### Matching a required formation energy within crystals of space group Imm2

Candidates are taken from 10 crystals of space group Imm2 and calculated one by one with SevenNet 0.13.0 at the SevenNet-l3i5 level, until one has a formation energy within 0.10 eV/atom of −1.92 eV/atom. The mean nearest-neighbour distance of each candidate is known from earlier calculations:

```
candidate   mean nearest-neighbour distance (Å)
MgHfAl2O6                                  1.92
Al3Ga2As5                                  2.48
HfTi3O8                                    1.97
Ti3MoN2                                    2.06
Al4Ag3AuO8                                 1.98
Co3Ni                                      2.46
Mg2Zn3O5                                   1.99
HfSi2SnO8                                  1.82
Co3Pd                                      2.48
Mg5TeSe2S2                                 2.54
```

Among crystals of space group Imm2, a larger mean nearest-neighbour distance has mostly gone with a higher formation energy in earlier results, and the search uses this.

For Co3Pd, the first candidate, the calculation gives 0.06 eV/atom.

Since the value is above the target, Mg2Zn3O5 is chosen for its smaller mean nearest-neighbour distance (1.99 Å). Result: −1.91 eV/atom.

This is the crystal being searched for, and the search ends.